Crystal selection by minimum direct gap among crystals that contain germanium

Using VASP and PBEsol, the minimum direct gap is calculated for candidates from a set of 10 crystals that contain germanium, one at a time, until a value within 0.100 eV of 0.703 eV is found. The crystal structures were relaxed beforehand with PBE. Each candidate is listed with its mean atomic mass, which does not need to be calculated.

```
candidate   structure  mean atomic mass (u)
Si5Ge2C           I-4                 37.21
ZrHfGeO6         P3m1                 48.70
HfTi2GeO8        Imm2                 39.57
Ge2CO6           C222                 28.14
SiGe             Imm2                 50.36
GeC2O6             C2                 21.41
ZrGe2N4           R3m                 41.79
Cs2GePbBr6     P4/mmm                102.51
CdGeN2         P2_1/c                 53.26
Ge2SnTeSe2       P3m1                 91.59
```

Earlier results for crystals that contain germanium show that those with a higher mean atomic mass mostly have a smaller minimum direct gap. This guides the choice of candidates.

1. The search begins with Ge2CO6, which gives 2.977 eV.
2. Above target. Selecting a higher mean atomic mass: Ge2SnTeSe2, mean atomic mass 91.59 u, result 0.410 eV.
3. The value is too low. CdGeN2, with its lower mean atomic mass of 53.26 u, is calculated next and yields 0.704 eV.

This is the crystal that was looked for. No further candidates are examined.